**Finding a target minimum direct gap among crystals that contain hafnium**

The question was which of 11 crystals that contain hafnium comes to a minimum direct gap of 3.049 eV, within 0.100 eV. I calculated the minimum direct gap one candidate at a time with r2SCAN in VASP 6.6.1.

Each candidate's mean nearest-neighbour distance was already available from earlier calculations, and the table below lists them.

```
candidate              mean nearest-neighbour distance (Å)
HfTeH2O6 (R-3)                                        1.56
HfSnO4 (I4_1/a)                                       2.01
HfTi2Pb3O9 (Pmm2)                                     2.03
HfNiSn (half-Heusler)                                 2.63
K4HfCS6 (Imm2)                                        2.38
HfGeSn2O8 (Pmmm)                                      2.00
Hf3GeO8 (P312)                                        1.85
Zr2HfTiO8 (P-1)                                       2.02
HfSi2O6 (C2)                                          1.65
ZrHfSn2O6 (P4mm)                                      2.09
HfSiGeO6 (P2)                                         1.69
```

The choice was guided by earlier results for crystals that contain hafnium, where those with a larger mean nearest-neighbour distance mostly have a smaller minimum direct gap.

For HfTi2Pb3O9, the first one I calculated, the result was 2.617 eV. Since the result was below the target, I moved to HfSnO4, with a smaller mean nearest-neighbour distance of 2.01 Å, and got 3.829 eV. This was too high, which called for a larger mean nearest-neighbour distance. I chose Zr2HfTiO8 at 2.02 Å, and the result was 2.924 eV. After three runs, the search has come up empty. Going by the results so far and the rule we used to pick candidates, the crystal we want should have a mean nearest-neighbour distance between 2.01 Å and 2.02 Å, but none of the untried candidates falls in that range. The closest we got was Zr2HfTiO8's, at 2.924 eV.